## Finding a crystal with a specified maximum zone-centre phonon frequency without LO shift among crystals that contain antimony

Among 13 crystals that contain antimony, we seek one with a maximum zone-centre phonon frequency without LO shift of 235.4 cm⁻¹ within 10.0 cm⁻¹. The calculations use PBE+D3 as implemented in CP2K 2026.2, one candidate at a time. Previous calculations provide the bulk modulus for all candidates. The table below collects them.

| candidate | structure | bulk modulus (GPa) |
|---|---|---|
| InAlSb2 | R3m | 45.6 |
| Al4SbAsP2 | Pmm2 | 71.0 |
| Al2SbAs | P-4m2 | 59.4 |
| SiSb2 | Pa-3 | 57.1 |
| In4SbAs2P | P-42m | 50.4 |
| BiSb3S6 | R3m | 33.0 |
| LiSbSe2 | R-3m | 43.2 |
| GaBSbAs | R3m | 75.5 |
| Al2SbAs | R3m | 59.0 |
| Ga4SbAs2P | P-42m | 60.7 |
| LiSbS2 | R-3m | 48.1 |
| AlBSbN | P-6m2 | 63.5 |
| Ca4SbAs | I4mm | 37.2 |

Previous results on crystals that contain antimony indicate that the maximum zone-centre phonon frequency without LO shift is mostly higher where the bulk modulus is higher. The search relies on this trend.

1. We compute InAlSb2 first and obtain 307.7 cm⁻¹.
2. The result is too high. We therefore pick a crystal with a lower bulk modulus: LiSbSe2, at 43.2 GPa. It gives 253.4 cm⁻¹.
3. This exceeds the target. The next candidate has a lower bulk modulus. We choose Ca4SbAs, with 37.2 GPa, which yields 237.2 cm⁻¹.

The target is met by Ca4SbAs, with 237.2 cm⁻¹. The search used three runs in total.